Goal: a volume per atom of 14.37 Å³ ± 0.05 Å³ for WP2 (Cmc2_1), by varying the biaxial strain in the (001) plane. Calculations: PET-MAD-S 1.6, UPET 0.3.1. The search is restricted to the settings -2.4, -1.2, 0, +1.2 and +2.4 %.

At 0 %: 14.82 Å³. The current value is too high. As stretching a crystal usually gives it more volume, -2.4 % is the setting to try next. It gives 14.35 Å³.

The result is close enough to 14.37 Å³, so the search is complete after two runs. Interpolated, the value 14.37 Å³ itself lies at about -2.30 %.